## Finding the share of Sn replaced by Ga for a set distance to the site's neighbours in SiSn (Cm)

Runs with PET-OMat-S in UPET 0.3.1 determine the share of Sn replaced by Ga at which SiSn (Cm) has a distance to the site's neighbours of 2.4939 Å, within 0.0060 Å. Runs are possible at 0, 6.25, 12.5 and 25 % only.

The initial setting is 6.25 %, and the result is 2.5118 Å. This is above the target. One run does not show which way to move, so a second run follows at 12.5 %. It gives 2.5085 Å. The direction is right, the step too small. The next run, at 25 %, gives 2.4937 Å. With this result inside the tolerance, the search concludes after three runs. Between the runs, interpolation gives about 24.83 % for exactly 2.4939 Å.